### Selecting elemental crystals by basal-plane phonon-limited resistivity at 300 K

This entry seeks, among 12 elemental crystals, one with a basal-plane phonon-limited resistivity at 300 K of 72 μΩ cm, within 3 μΩ cm. The basal-plane phonon-limited resistivity at 300 K is calculated for one candidate at a time with r2SCAN in the unnamed plane-wave code.

Known values of the Fermi velocity from earlier calculations are collected for all candidates here.

| candidate | mean Fermi velocity (×10⁵ m/s) |
|---|---|
| Cd (P6_3/mmc) | 11.203 |
| Au (I4/mmm) | 14.309 |
| Ir (hcp) | 5.482 |
| Rh (P6_3/mmc) | 4.295 |
| Si (I4_1/amd) | 13.322 |
| Os (hcp) | 8.213 |
| Lu (hcp) | 3.043 |
| Na (hcp) | 10.868 |
| Pd (R-3m) | 2.376 |
| Cu (R-3m) | 10.558 |
| Sc (hcp) | 2.365 |
| Au (R-3m) | 13.667 |

For elemental crystals, earlier results show that the basal-plane phonon-limited resistivity at 300 K is mostly lower where the Fermi velocity is higher. This rule guides which candidate comes next. For Au (I4/mmm), the first candidate, the calculation gives 3 μΩ cm. Since the result falls short of the target, Lu follows, its Fermi velocity being lower at 3.043 ×10⁵ m/s. The result is 73 μΩ cm. This is the crystal the search was looking for, found after two runs.